## What pressure gives HfTi2Pb3O9 (Cmmm) the wanted lattice parameter b

Question: at which pressure does the lattice parameter b of HfTi2Pb3O9 (Cmmm) reach 17.218 Å, within 0.010 Å? I answer it with BLYP calculations in SIESTA. Runs are possible at 0, 2, 4, 6 and 8 GPa only, so I have to work with those points.

At 4 GPa the first run gives 17.150 Å. The last result is too low, and pressure usually shortens the lattice parameters. I therefore chose 0 GPa as the next setting. Result: 17.302 Å. Drawing a straight line through the last two results, I expect the target near 2.2 GPa. I run the closest setting, 2 GPa, and get 17.221 Å. Close enough to 17.218 Å. I stop the search after three runs.